Surface energy across films that contain copper: locating a match

One candidate at a time, EAM calculations in LAMMPS give the surface energy of 13 films that contain copper until one reaches 2.646 J/m², within 0.050 J/m².

Known from earlier calculations, the mean nearest-neighbour distance values of the candidates are as follows.

| candidate | crystal structure | film | mean nearest-neighbour distance (Å) |
|---|---|---|---|
| CoNiCu2(110) | Pmmm | 6.1 Å | 2.49 |
| CoCuPt(11-20) | P3m1 | 6.6 Å | 2.51 |
| Cu4Ag3Pt(11-20) | R3m | 5.4 Å | 2.57 |
| AlCu3(111) | Cu3Au type | 4.3 Å | 2.52 |
| Al3Cu(010) | R-3m | 5.6 Å | 2.58 |
| CoCu4(100) | C2/m | 7.3 Å | 2.49 |
| Ni2Cu5(100) | C2/m | 4.0 Å | 2.47 |
| Al2Cu(100) | I4/mcm | 6.0 Å | 2.52 |
| Cu2Pt(100) | I4/mmm | 5.5 Å | 2.51 |
| Co3NiCu2(100) | C2/m | 4.1 Å | 2.47 |
| AlCu(11-20) | WC type | 12.4 Å | 2.56 |
| Al3Cu2(101) | I4/mmm | 8.2 Å | 2.54 |
| ZrAlCu2(110) | Heusler | 6.6 Å | 2.68 |

In earlier results on films that contain copper, mean nearest-neighbour distances and surface energies mostly move in opposite directions: a larger mean nearest-neighbour distance, a lower surface energy. That guides the choice.

1. To begin, Al2Cu(100) was calculated. It gives 1.280 J/m².
2. To bring the value up, the next candidate has a smaller mean nearest-neighbour distance: Ni2Cu5(100) (2.47 Å). It returns 2.615 J/m².

This is the crystal that was looked for.